For Ti2NbVN4 (C2/m), the question is which biaxial strain in the (001) plane gives a density of 6.28 g/cm³ within 0.01 g/cm³. Each run is a PET-MAD-S 1.6 calculation in UPET. The entries for this crystal cover 0, +1.2, +2.4 and +3.6 % and no other settings.

The first run, at 0 %, gives 6.38 g/cm³. The last result is too high. As stretching a crystal usually lowers its density, the next candidate is +2.4 %, whose run gives 6.19 g/cm³. Drawing a straight line through the last two runs puts the target near +1.3 %. The closest available setting is +1.2 %, which gives 6.28 g/cm³. With this run the target of 6.28 g/cm³ is reached within the tolerance, after three runs in all.